Candidates: 13 crystals that contain hafnium. The mean nearest-neighbour distance of each is calculated in turn with rVV10 in VASP 6.6.1 until one reaches 2.16 Å within 0.03 Å.

For guidance, the already known mean atomic mass of the candidates is tabulated below.

| candidate | structure | mean atomic mass (u) |
|---|---|---|
| HfGeN2 | R3m | 70 |
| ZrHfO4 | Pc | 56 |
| HfVP2 | Imm2 | 73 |
| Hf2Sb | P4/nmm | 160 |
| HfPdS4 | P2/m | 69 |
| HfV | WC type | 115 |
| HfVSe2S2 | P3m1 | 75 |
| HfSi3Ge2C2 | P3m1 | 54 |
| ZrHfPb2O6 | P4mm | 78 |
| HfTiTe6 | Pm | 124 |
| Hf3Te5Se | R3 | 139 |
| Hf2SeS3 | Cm | 89 |
| SrCaHfAlO6 | F-43m | 43 |

The choice of candidate follows a trend seen in earlier results for crystals that contain hafnium. There, a higher mean atomic mass mostly comes with a larger mean nearest-neighbour distance.

Candidate 1: Hf3Te5Se. Result: 2.82 Å. Since the value exceeds the target, HfGeN2 is chosen next for its lower mean atomic mass of 70 u. Result: 2.04 Å. From a straight line through the two latest results, the target corresponds to a mean atomic mass of about 81 u. The next candidate is ZrHfPb2O6, at 78 u, with a result of 2.16 Å. The target of 2.16 Å is met by this crystal, and the search stops here.